# Selection of crystals of four elements with a given elastic constant C12

The aim is to find, among 10 crystals of four elements, one with an elastic constant C12 of 25 GPa within 3 GPa. Candidates are calculated one after the other with PW91 in SIESTA 5.4.2. The table below lists the formation energy of each candidate from earlier calculations.

| candidate | structure | formation energy (eV/atom) |
|---|---|---|
| AlIn2SbP2 | I-4m2 | -0.2633 |
| BaCaTi2O6 | P4mm | -3.3590 |
| Sr2NbSnO6 | P4/mmm | -2.5934 |
| ScV2BrN2 | P-6m2 | -1.1897 |
| MgCdAsCl | P-6m2 | -0.7354 |
| SrTi2PbO6 | Fm-3m | -2.9669 |
| AlIn2SbAs2 | I-4m2 | -0.2599 |
| Cs2AuPtH6 | Fm-3m | -0.2940 |
| Mg3TeSeS | P3m1 | -1.1990 |
| LuZnAlPd | F-43m | -0.6503 |

Earlier results for crystals of four elements show that those with a higher formation energy mostly have a lower elastic constant C12. This trend guides the choice of candidates. We start with BaCaTi2O6, which gives 73 GPa. This lies above the target. With its higher formation energy of -1.1990 eV/atom, Mg3TeSeS is calculated next and gives 31 GPa. A straight line through the last two results puts the target at a formation energy of about -0.8904 eV/atom. Of the remaining candidates, MgCdAsCl comes nearest (-0.7354 eV/atom) and gives 45 GPa. MgCdAsCl does not follow the expected trend: its result moved away from the target. Other factors besides the formation energy matter, and further candidates are calculated. Being above the target, this calls for a higher formation energy. AlIn2SbAs2, at -0.2599 eV/atom, gives 23 GPa. This result lies within the tolerance, so this crystal is the one looked for.